### Search among crystals that contain antimony for a target minimum direct gap

I looked among 15 crystals that contain antimony for a minimum direct gap of 3.1 eV, within 0.1 eV. The minimum direct gap was calculated for one candidate after another, with HSE06 in VASP. The crystal structures come from an earlier relaxation with PBE. The mean atomic mass of each candidate is already known and is listed below.

```
candidate     structure  mean atomic mass (u)
AlB6Sb7              R3                    67
ScGeSbSe4          Cmme                    79
Al2In2SbAs2P         Pm                    73
GaIn2SbAs2         P3m1                    95
AlInSbP            P3m1                    74
LaLu2SbO6           R32                    71
TaV2SbO10            Pm                    40
Al2GaSbAs2           Cm                    66
Al5SbAs3P          Imm2                    51
ScSb3Te3Se3          Cm                   103
BSb            wurtzite                    66
AlBSbP             P3m1                    48
Al6SbAs4P            R3                    51
NaMgSb           P4/nmm                    56
Al2GaIn2Sb5        Imm2                    96
```

I relied on a trend seen in earlier results for crystals that contain antimony: where the mean atomic mass is higher, the minimum direct gap mostly falls. My first calculation was for BSb. The result is 1.9 eV. Too low, so I looked for a lower mean atomic mass and took TaV2SbO10 (40 u). The result is 3.1 eV. This crystal meets the target of 3.1 eV, and I ended the search here.